Which of 11 point defects in crystals that contain carbon has a defect formation energy of 3.553 eV, within 0.200 eV? Runs with r2SCAN in VASP test one candidate at a time.

Earlier calculations give the outward shift of the neighbours of each candidate. The table lists them.

```
candidate  crystal structure                                       defect  mean outward shift of neighbours (Å)
GeSiC2                 P-4m2   C vacancy (next to 4 Ge), cell of 31 atoms                                 -0.01
Y3C2I                  P-3m1    Y vacancy (6-fold site), cell of 23 atoms                                  0.13
MoSiC2                  P3m1   Mo vacancy (site 1 of 2), cell of 31 atoms                                  0.05
TiTaCN                P4/mmm            C-on-N antisite, cell of 32 atoms                                 -0.04
TiTa3C4                 Cmmm   Ta vacancy (site 1 of 2), cell of 31 atoms                                  0.06
NbAlWC                P6_3mc           Al-on-W antisite, cell of 32 atoms                                 -0.02
Ta6C2N                  P312    C vacancy (site 1 of 2), cell of 26 atoms                                 -0.01
Si3C                    R-3m  Si vacancy (next to 4 Si), cell of 31 atoms                                 -0.36
SiCO4                   P2_1    O vacancy (site 2 of 4), cell of 23 atoms                                 -0.30
ZrHf3C2N2             I4/mmm                 Zr vacancy, cell of 31 atoms                                  0.09
HfTiCO                   R3m          Ti-on-Hf antisite, cell of 28 atoms                                 -0.02
```

Earlier data on point defects in crystals that contain carbon: outward shift of the neighbours and defect formation energy mostly rise together. So a larger outward shift of the neighbours points to a higher defect formation energy. This guides the selection.

1. The first candidate, the Si vacancy in Si3C, gives 0.136 eV.
2. The last result is too low, so the search moves to a larger outward shift of the neighbours. The C-on-N antisite in TiTaCN (-0.04 Å) gives 0.860 eV.
3. Too low. So the next candidate has a larger outward shift of the neighbours. This is the Y vacancy in Y3C2I, at 0.13 Å. Result: 7.678 eV.
4. A straight line through the last two results puts the target at an outward shift of the neighbours of about 0.03 Å. Closest among those left is the Mo vacancy in MoSiC2 (0.05 Å), which gives 3.312 eV.
5. A straight line through the last two results puts the target at an outward shift of the neighbours of about 0.05 Å. Of the candidates left, the Ta vacancy in TiTa3C4 comes nearest with 0.06 Å, and it gives 4.562 eV.

Result: no match found. The target was 3.553 eV. The search rule and the completed runs place the expected outward shift of the neighbours between 0.05 Å and 0.06 Å. None of the remaining candidates falls in that interval. Closest value: 3.312 eV, for the Mo vacancy in MoSiC2.